**Control of the shortest interatomic distance of Ag (fcc) by pressure**

PBE calculations with the unnamed code locate the pressure giving Ag (fcc) a shortest interatomic distance of 2.86 Å (tolerance 0.01 Å). Calculations are available only at -2, -1, 0, 0.9, 2.1, 4.5, 9, 15, 22.5 and 30 GPa.

The run at 0 GPa returns 2.93 Å. The current value is too high, and pressure usually brings the atoms closer together. The search therefore moves to 15 GPa, with 2.82 Å. A linear estimate from the last two runs points to about 9.55 GPa. We run the nearest setting, 9 GPa, and obtain 2.86 Å. This satisfies the tolerance, and the search is complete after three runs.